To find the share of Br replaced by Cl that gives CsPbBr3 (cubic perovskite) a volume per atom of 36.654 Å³ (within 0.300 Å³), I ran a series of PET-MAD-S 1.6+D3(BJ) calculations in UPET. Runs can be set up at 0, 16.7, 66.7, 83.3 and 100 %, but not at any setting other than these.

The first run, at 100 %, gives 35.946 Å³.

At an end of the range, the first value was too low. There is nothing further out to try, so the search steps inward to 66.7 %, where the value is 37.672 Å³.

From a straight line through the two most recent results, the target should be at about 86 %. The run at 83.3 %, as close as possible to that, gives 36.767 Å³.

This result is close enough to 36.654 Å³, and the search ends after three runs.